## Matching a wanted lattice parameter a within crystals of space group Fmmm that contain selenium

Among 11 crystals of space group Fmmm that contain selenium, one with a lattice parameter a of 6.64 Å, within 0.02 Å, is sought. Calculations use MACE-MPA-0 in MACE, for one candidate at a time.

The table below gives the known mean atomic mass of each candidate.

\begin{tabular}{lr}
\hline
candidate & mean atomic mass (u) \\
\hline
GaInTeSe & 97.8 \\
Pd2SeO & 77.0 \\
In2TeSe & 109.1 \\
Cs2Pt3Se4 & 129.7 \\
GaTlTeSe & 120.2 \\
Al2TeSe & 65.1 \\
Cs2Pd3Se4 & 100.1 \\
Ga2TeSe & 86.5 \\
Cs2Pd2PtSe4 & 110.0 \\
TeSe3 & 91.1 \\
GaAgTeSe & 96.0 \\
\hline
\end{tabular}

The choice follows a trend seen in earlier results for crystals of space group Fmmm that contain selenium. Those with a higher mean atomic mass mostly have a larger lattice parameter a.

The first candidate is Ga2TeSe. Its lattice parameter a comes out at 6.60 Å. The result is too low. We turn to a higher mean atomic mass and choose TeSe3 (91.1 u). It yields 5.83 Å. The calculation for TeSe3 moved away from the target. So the rule based on the mean atomic mass does not always hold. The search proceeds. Since the result is too low, Cs2Pt3Se4 comes next. Its mean atomic mass of 129.7 u is higher. The calculation gives 6.63 Å. This crystal meets the target of 6.64 Å. No more candidates need testing.